### Pressure and the density of CuAuIBr (Pmm2)

At which pressure does the density of CuAuIBr (Pmm2) reach 7.469 g/cm³, within 0.040 g/cm³? PET-OMAD-S calculations in UPET are used to find out. Runs are available only at 0, 1.5, 3, 4.5 and 6 GPa.

The first run, at 0 GPa, gives 7.149 g/cm³. The result so far is too low. Since pressure raises the density, the next run uses 1.5 GPa, which gives 7.360 g/cm³.

The last step went the right way but not far enough, so the next run is at 3 GPa. It gives 7.547 g/cm³. The available settings do not reach 7.469 g/cm³ within the tolerance. It lies between the results for 1.5 GPa and 3 GPa, which are neighbours. 3 GPa is nearest, with 7.547 g/cm³. By linear interpolation, the target corresponds to about 2.4 GPa.